A search among cadmium-doped crystals that contain phosphorus for a given change in volume per atom: progress report

Which of the 10 cadmium-doped crystals that contain phosphorus reaches a change in volume per atom of −0.513 %, within 0.090 %? We answer this by calculating candidates one at a time with SevenNet-0 in SevenNet. The table below lists the distance to the site's neighbours of each candidate, taken from earlier calculations.

| candidate | crystal structure | defect | mean distance to neighbours (Å) |
|---|---|---|---|
| Al2InP3 | I-4m2 | Cd-doped, cell of 30 atoms | 2.551 |
| Ga2InAs2P | P3m1 | Cd-doped, cell of 24 atoms | 2.573 |
| Al4Ga4As5P3 | Pm | Cd-doped, cell of 32 atoms | 2.568 |
| In2SbP | P3m1 | Cd-doped, cell of 36 atoms | 2.714 |
| ZnGeP2 | I-42d | Cd-doped, cell of 40 atoms | 2.545 |
| GaInSbP | P3m1 | Cd-doped, cell of 36 atoms | 2.710 |
| AlGa2P3 | P3m1 | Cd-doped, cell of 36 atoms | 2.535 |
| AlGa3P4 | R3m | Cd-doped, cell of 32 atoms | 2.515 |
| Ga4In2Sb5P | Pm | Cd-doped, cell of 24 atoms | 2.791 |
| Al2GaInAsP3 | Cm | Cd-doped, cell of 48 atoms | 2.556 |

We let earlier results guide the search. For cadmium-doped crystals that contain phosphorus, those with a larger distance to the site's neighbours have mostly shown a smaller change in volume per atom.

The first candidate is Cd-doped In2SbP, and its change in volume per atom comes out as −0.421 %.

The result is above the target, which points to a crystal with a larger distance to the site's neighbours. Next is Cd-doped Ga4In2Sb5P (2.791 Å), giving −0.558 %.

With this value inside the tolerance, the search is complete and this crystal is the answer.